**Search among films that contain silicon for a target ionisation energy**

Here, 11 films that contain silicon are candidates, and the task is to find one whose ionisation energy is 7.9 eV, within 0.1 eV. Ionisation energy is calculated for each in turn with PBE in CP2K.

For the candidates, earlier calculations provide the band gap listed here.

| candidate | crystal structure | film | band gap (eV) |
|---|---|---|---|
| SiSn2C(11-20) | P3m1 | 7.8 Å | 0.5 |
| Si2Sn(11-20) | P-3m1 | 4.1 Å, H-capped | 2.1 |
| SnGeSiC(11-20) | P3m1 | 7.5 Å | 0.2 |
| ZrSiO4(100) | I-4m2 | 5.6 Å | 3.1 |
| SiO2(100) | P4_12_12 | 5.0 Å | 6.6 |
| SiGe2Sn3(11-20) | P3m1 | 6.4 Å, H-capped | 1.0 |
| SiGe(100) | Pmma | 15.8 Å, H-capped | 0.8 |
| SiGeN2O(100) | P2_1 | 14.5 Å | 2.9 |
| SiGe4Sn(11-20) | P3m1 | 6.1 Å, H-capped | 1.1 |
| Si3Sn(11-20) | R3m | 4.1 Å, H-capped | 2.2 |
| TiSiC2(11-20) | R3m | 9.6 Å | 0.8 |

Guiding the choice here is a trend from earlier results for films that contain silicon, in which a larger band gap mostly comes with a higher ionisation energy.

The search begins with SnGeSiC(11-20), which gives 4.5 eV.

Since the result is too low, ZrSiO4(100) is chosen for its larger band gap (3.1 eV). It gives 6.0 eV.

SiO2(100) follows, as its band gap of 6.6 eV is larger and the last result was too low. The result is 8.8 eV.

The search ends without a match. Based on the results so far and the rule guiding the search, the wanted crystal should have a band gap between 3.1 eV and 6.6 eV, but none of the untried candidates falls in that range. The closest result was that of SiO2(100), at 8.8 eV.